Goal: find the biaxial strain in the (0001) plane at which the net spin moment per atom of CrB2 (P6/mmm) reaches 0.262 μB, within 0.008 μB. Calculations with PBEsol in GPAW are used to answer this. Available settings for the runs: -1.5, 0, +1.5 and +3 %, and no others.

The search starts at 0 %, which gives 0.243 μB. Below target so far. To find out which way to go, the next run is at +3 % and gives 0.098 μB. Next comes -1.5 %, on the other side, because the previous step led away from the target. It yields 0.264 μB. This meets the tolerance. Search finished. For the record, interpolating between the runs puts exactly 0.262 μB near -1.36 %.